### Screening crystals that contain germanium for a specified minimum direct gap

Which of 14 crystals that contain germanium has a minimum direct gap of 1.10 eV, within 0.10 eV? To find out, the minimum direct gap was calculated for one candidate after another with r2SCAN+rVV10 in the unnamed code.

The mean atomic mass of each candidate is already known and is listed in the table below.

```
candidate           mean atomic mass (u)
GeC (zinc blende)                  42.32
GeSb2Se4 (R3m)                     90.29
Sr2ZrGeO6 (Amm2)                   43.51
TaInGe2O6 (P4/mmm)                 53.70
MgGeO3 (R-3)                       28.99
Li2WGeO6 (P4/m)                    36.63
Sr2GeSnF8 (P4mm)                   43.21
MgZnGe2O6 (R3)                     33.09
HfSi2GeO8 (Pmm2)                   36.27
Ga2GeSb2S7 (P3m1)                  56.67
ZrGe3O8 (Cmmm)                     36.43
Zr2GeSnO8 (I-4)                    41.81
Y2GeI2 (R-3m)                     100.85
ScGe2SbSe5 (P3m1)                  78.54
```

Earlier results for crystals that contain germanium show that those with a higher mean atomic mass mostly have a smaller minimum direct gap, and this was used to guide the choice of candidates. The first candidate is Ga2GeSb2S7, and its minimum direct gap comes out as 0.87 eV. As this is too low, a crystal with a lower mean atomic mass was needed, and Sr2ZrGeO6, at 43.51 u, gives 3.63 eV. Based on a straight line through the last two results, the mean atomic mass needed is about 55.57 u. The closest remaining candidate is TaInGe2O6 (53.70 u), giving 1.97 eV. The search therefore ended without a match. On the basis of the results so far and the rule guiding the search, the crystal being sought should have a mean atomic mass between 53.70 u and 56.67 u, yet none of the untried candidates falls within that range. The closest result was that of Ga2GeSb2S7, at 0.87 eV.